Calculations with PBE in VASP were used to find at which pressure the minimum direct gap of Li2TaNbO6 (P4/m) came to 2.343 eV, within 0.009 eV. The settings open to the runs were limited to 0, 5, 10 and 20 GPa.

The first calculation was done at 0 GPa and gave 2.388 eV. Because the first run had already used an extreme setting and its value was too high, the search could only move in one direction. The next run used 10 GPa, which gave 2.297 eV. A linear estimate from the last two runs put the target at about 4.9 GPa, so the next run was at 5 GPa, the closest setting available. It gave 2.343 eV. The result matched the target of 2.343 eV within the tolerance, and no further runs were made.